This search covers 11 crystals of two elements. The goal is a density of 4.3 g/cm³ within 0.4 g/cm³, and we calculate candidates one at a time using MACE-MPA-0 in MACE. The table below lists the mean atomic mass of each candidate, which is already known.

| candidate | structure | mean atomic mass (u) |
|---|---|---|
| WMo3 | R-3m | 117.9 |
| Hf2P | P-62m | 129.3 |
| AgPt | P4/nmm | 151.5 |
| Zn2Ag | P6_3/mmc | 79.5 |
| Cr2Br5 | C2/c | 71.9 |
| In3Ru | P4_2/mnm | 111.4 |
| Rh3W | P6_3/mmc | 123.1 |
| ScAg | CsCl type | 76.4 |
| Si9Ge5 | C2 | 44.0 |
| AuS | rock salt | 114.5 |
| HfO2 | rutile | 70.2 |

In earlier results for crystals of two elements, the ones whose mean atomic mass is higher mostly have a density that is higher, so the mean atomic mass is a useful guide here.

Our first calculation is for In3Ru and gives 8.1 g/cm³. Being too high, this points towards a lower mean atomic mass. The candidate Zn2Ag, with a mean atomic mass of 79.5 u, gives 8.5 g/cm³. The step to Zn2Ag went against expectations and away from the target. The mean atomic mass alone does not decide the outcome, and we continue from here. Being too high, this points towards a lower mean atomic mass. The candidate Si9Ge5, with a mean atomic mass of 44.0 u, gives 3.4 g/cm³. That is too low, so a crystal with a higher mean atomic mass is next: Cr2Br5, whose mean atomic mass is 71.9 u. It gives 4.3 g/cm³. That matches the target of 4.3 g/cm³, and the search ends after four runs.